The question is which of 14 crystals of space group C2 has a band gap of 1.69 eV, within 0.20 eV. I calculate the band gap with r2SCAN in VASP 6.6.1, one candidate at a time. The geometries come from an earlier relaxation with PBE. The table below gives the known mean atomic mass of each candidate.

| candidate | mean atomic mass (u) |
|---|---|
| ScB3O6 | 17.34 |
| Cu3Au7 | 156.94 |
| ZrHfTi2Cr2N6 | 46.12 |
| Cs2BiPO4 | 71.22 |
| BiSbTe3 | 142.71 |
| Al3As2PO12 | 25.21 |
| SrZrAl6O12 | 26.64 |
| TiMoN | 52.61 |
| SiGe7Sn2C10 | 44.70 |
| LuInSi2O7 | 41.63 |
| V2FeAuO7 | 42.43 |
| Hf2Nb4B3C2 | 71.37 |
| ScTaGePb3 | 153.36 |
| CoCu2SnSe4 | 77.58 |

Earlier results for crystals of space group C2 show that those with a higher mean atomic mass mostly have a smaller band gap. This relation guides the choice among the candidates.

1. The first candidate is ZrHfTi2Cr2N6, with a band gap of 0.00 eV.
2. Below the target, so next comes ScB3O6, whose mean atomic mass is lower at 17.34 u. It gives 4.79 eV.
3. From the last two runs, a straight line reaches the target at a mean atomic mass of about 35.97 u. I took LuInSi2O7 (41.63 u), the nearest one left, and got 3.97 eV.
4. The value lies above the target, which points to a higher mean atomic mass. The next candidate is SiGe7Sn2C10, with 44.70 u, and it yields 1.68 eV.

This is the crystal I was looking for, so the search ends here.